Searching films with (001) faces that contain silicon for a target ionisation energy

Using PBE in GPAW, we calculate the ionisation energy of candidates from a set of 9 films with (001) faces that contain silicon, one at a time, until one lies within 0.1 eV of 4.6 eV. All structures used here were first relaxed with PBEsol. From earlier calculations we already know the band gap of every candidate. The values are collected here:

```
candidate      crystal structure                    film  band gap (eV)
SiGeO4(001)                 P2_1                   7.0 Å          3.015
SiO2(001)                 rutile                   6.7 Å          2.446
Si3Ge(001)                  P2/m        13.4 Å, H-capped          0.767
ZnSiO3(001)                 C2/m                  11.0 Å          2.931
NaSi2(001)                P4_132                   6.4 Å          0.213
Si5S2O8(001)                   –   9 Å, S at the surface          2.932
Si5Se2O8(001)                  –  9 Å, Se at the surface          2.419
SiGeSn(001)                 C2/m        16.0 Å, H-capped          0.651
Si(001)                     C2/m        14.1 Å, H-capped          0.839
```

The choice is guided by what earlier results show for films with (001) faces that contain silicon: where the band gap is larger, the ionisation energy is mostly higher as well. The first candidate is Si3Ge(001), and its ionisation energy comes out as 4.3 eV. That is too low, so we move to a crystal with a larger band gap: Si(001), at 0.839 eV. It gives 4.7 eV. This crystal meets the target of 4.6 eV within the tolerance, so we stop after two runs.